Which of these 11 crystals of space group Imm2 reaches an estimated Vickers hardness of 8.3 GPa, within 0.2 GPa? We find out by running r2SCAN in the unnamed code on one candidate after another. Here is the formation energy for each candidate, taken from earlier calculations.

| candidate | formation energy (eV/atom) |
|---|---|
| Ga2InN3 | -0.431 |
| Al5AsP3N | -0.717 |
| In5AsP3N | -0.229 |
| Al3AsP2 | -0.706 |
| Ga3AsP2 | -0.499 |
| In3As2P | -0.385 |
| GaIn2Sb2As | -0.261 |
| Ga5AsP3N | -0.387 |
| In3AsP2 | -0.378 |
| GaIn2Sb3 | -0.230 |
| SiSn | 0.213 |

For crystals of space group Imm2, earlier results suggest a simple rule: a higher formation energy mostly means a lower estimated Vickers hardness. We follow it here. Starting with In5AsP3N, we get 5.2 GPa. Below the target, so we choose Ga3AsP2, whose formation energy of -0.499 eV/atom is lower, and obtain 8.2 GPa. So this is the crystal we wanted, and the search ends here.